### Finding the biaxial strain in the (100) plane that gives ZnCoSiO4 (Imma) a chosen in-plane stress

Using PBEsol in VASP 6.6.1, we search for the biaxial strain in the (100) plane that gives ZnCoSiO4 (Imma) an in-plane stress of −4.0 GPa, within 0.7 GPa. At settings other than -2, -1, +1 and +2 %, no runs could be done.

The first run, at −2 %, gives −7.8 GPa.

Up to this point the value was too low. It is known that more stretching needs more tensile stress, so the search moved to +1 % and obtained 3.6 GPa.

The last two runs give a linear estimate of about −1.0 %. The nearest setting to this is −1 %, where the result is −3.8 GPa.

The result lies close enough to −4.0 GPa to count as a match, and the search stopped here.